Question: at which pressure does the minimum direct gap of GaAs (wurtzite) reach 1.441 eV, within 0.030 eV? We answer this with HSE06@PBE calculations in GPAW. Before these calculations, all structures had been relaxed with PBE. Runs are only possible at 0, 1.5, 3, 4.5 and 6 GPa.

We start at 0 GPa. The result is 0.896 eV. Run one sat at the edge of the available settings. The value it gave was too low. So the search can only move one way from here. Next up is 1.5 GPa, which gives 1.102 eV.

A straight line through the last two points hits the target near 4.0 GPa. Running at 4.5 GPa, the closest setting, gives 1.456 eV. The result falls within the tolerance. The search is done, with three runs in total.